Finding the pressure at which TiSiO4 (F-43m) has a given volume per atom

The task is to find the pressure at which TiSiO4 (F-43m) has a volume per atom of 20.6 Å³. A deviation of 0.1 Å³ is allowed. Each run is a calculation with CHGNet 0.3.0, done in the chgnet package. The allowed settings are 0, 1.5, 3 and 6 GPa. We cannot run a calculation at any other setting.

We start at 0 GPa. The result is 20.9 Å³. The value so far is too high. We know that pressure lowers the volume per atom. So the next setting is 1.5 GPa, on the side this points to. It gives 20.6 Å³. This is within the tolerance, so the search ends.